A crystal with a net spin moment per atom of 1.19 μB, within a tolerance of 0.04 μB, is sought among 12 films that contain chromium. Calculations are performed one crystal at a time, with PBEsol in VASP 6.6.1.

For each candidate, the mean nearest-neighbour distance has been obtained in earlier calculations. These values are listed here.

| candidate | crystal structure | film | mean nearest-neighbour distance (Å) |
|---|---|---|---|
| Nb2Cr3Co5(110) | – | 9 Å, Nb at the surface | 2.439 |
| CrSb2(010) | Pnnm | 6.8 Å | 2.717 |
| TiCrN2(110) | P4/mmm | 4.2 Å | 1.972 |
| TaCrO4(100) | Cmmm | 9.7 Å | 1.910 |
| Cr2AlAs(100) | P2_1 | 4.7 Å | 2.267 |
| Cr2SbAs(100) | Pmn2_1 | 3.6 Å | 2.459 |
| NaCrS2(11-20) | R-3m | 3.5 Å | 2.390 |
| CrPtTe2(11-20) | P-3m1 | 6.2 Å | 2.657 |
| CrCdSe2(11-20) | R3m | 4.2 Å | 2.482 |
| CrB2(11-20) | P6/mmm | 7.4 Å | 1.865 |
| NbCrC2(001) | – | 9 Å, Cr at the surface | 2.041 |
| CrFeSi2(001) | P2_1 | 9.0 Å | 2.273 |

The choice of candidates is guided by earlier results for films that contain chromium, in which a larger mean nearest-neighbour distance mostly goes with a larger net spin moment per atom.

The search begins with NbCrC2(001), giving 0.41 μB. Being below the target, the result points to a larger mean nearest-neighbour distance. For CrPtTe2(11-20) (mean nearest-neighbour distance 2.657 Å), the calculation gave 0.81 μB. To bring the value up, the next pick had a larger mean nearest-neighbour distance. It was CrSb2(010), whose mean nearest-neighbour distance was 2.717 Å, and the result was 1.18 μB. This is within the tolerance of the target, so this crystal is the one sought, and the search was ended after three runs.